A survey of crystals that contain chlorine for a prescribed elastic constant C11

The search covers 11 crystals that contain chlorine, of which one with an elastic constant C11 of 116.06 GPa, to within 2.00 GPa, is required. Each candidate is calculated individually with PET-MAD-S 1.6 in UPET. Previous calculations supply the following values of the volume per atom for the candidates.

| candidate | volume per atom (Å³) |
|---|---|
| K2MgCl2F2 (I4/mmm) | 23.27 |
| Pd2NCl (P4_2) | 19.08 |
| Li5AgCl6 (P-3m1) | 17.62 |
| Cs2CdHgCl6 (Fm-3m) | 29.65 |
| Cs4WSnCl12 (P4/mmm) | 30.79 |
| Li6MgCl8 (Fm-3m) | 18.08 |
| KHCl2 (I4/mcm) | 23.46 |
| LiAgCl2 (R-3m) | 19.30 |
| Ca2BiCl (P3m1) | 34.97 |
| CuAgCl2 (P4/mmm) | 19.11 |
| YH2Cl (P6/mmm) | 16.86 |

In earlier results for crystals that contain chlorine, the volume per atom and the elastic constant C11 mostly move in opposite directions, those with a larger volume per atom having a lower elastic constant C11. This serves as a guide to the choice.

1. The search begins with Ca2BiCl, whose elastic constant C11 is calculated to be 36.97 GPa.
2. The result lies below the target. A candidate with a smaller volume per atom is therefore selected, namely Li5AgCl6, at 17.62 Å³, and its calculation yields 61.15 GPa.
3. This result is too low, so a crystal with a smaller volume per atom is taken next: YH2Cl, with a volume per atom of 16.86 Å³. It gives 115.03 GPa.

This crystal is therefore the one sought, and the search ends.